The question is which strain along [111] under uniaxial stress gives Si3As4 (P-43m) a maximum zone-centre phonon frequency without LO shift of 437.0 cm⁻¹, within 0.5 cm⁻¹. Runs at several settings with r2SCAN in GPAW 26.7.0 answer it. For reference, the available settings are -4.5, -3, -1.5 and 0 %, and no others.

We begin at 0 %, which gives 433.3 cm⁻¹.

Since the first run already used the outermost setting and fell short, only one side of the range is left to try. With -1.5 %, the value comes out at 437.0 cm⁻¹. With this, the target of 437.0 cm⁻¹ is reached within the tolerance, and no further runs are needed.